This search determined the strain along [010] under uniaxial stress at which the mean nearest-neighbour distance of GaTlSe2 (I222) equalled 2.7219 Å within 0.0004 Å, using PBE in VASP 6.6.1. The runs were restricted to the following settings: 0, +1, +2 and +3 %.

The first run, at 0 %, gave 2.7157 Å. The result up to this point was too low. Because stretching a crystal usually moves its atoms apart, the setting was changed to +1 %. This gave 2.7187 Å. The straight line through the two most recent results crossed the target near +2.1 %. At +2 %, the nearest available setting, the result was 2.7218 Å. With this value inside the tolerance, the search was complete after three runs.